Which of the crystals of space group Pm-3m that contain oxygen reaches a given longitudinal speed of sound

This part of the data set asks which of 10 crystals of space group Pm-3m that contain oxygen has a longitudinal speed of sound of 5.25 km/s, within 0.05 km/s. The longitudinal speed of sound is calculated for one candidate at a time with rigid-ion Morse in LAMMPS. Earlier calculations give the mean nearest-neighbour distance for every candidate, as shown in the following table.

| candidate | mean nearest-neighbour distance (Å) |
|---|---|
| Ba7CaSn8O24 | 2.223 |
| Sr3ZnO4 | 2.501 |
| ZnNi3O4 | 2.092 |
| MnZn3O4 | 2.119 |
| BaMg3O4 | 2.370 |
| Ca3ZnO4 | 2.340 |
| CaZn3O4 | 2.197 |
| MgNi3O4 | 2.101 |
| Mg3ZnO4 | 2.111 |
| SrMg3O4 | 2.288 |

Within crystals of space group Pm-3m that contain oxygen, previous results show an opposite trend between the two properties: as the mean nearest-neighbour distance increases, the longitudinal speed of sound mostly decreases. The next candidate is chosen with this in mind.

The first candidate is Ca3ZnO4, and its longitudinal speed of sound comes out as 7.36 km/s. To bring the result down, the search picks a crystal with a larger mean nearest-neighbour distance: Sr3ZnO4 (2.501 Å). It gives 5.24 km/s. This crystal fits the search, and no further candidates are needed.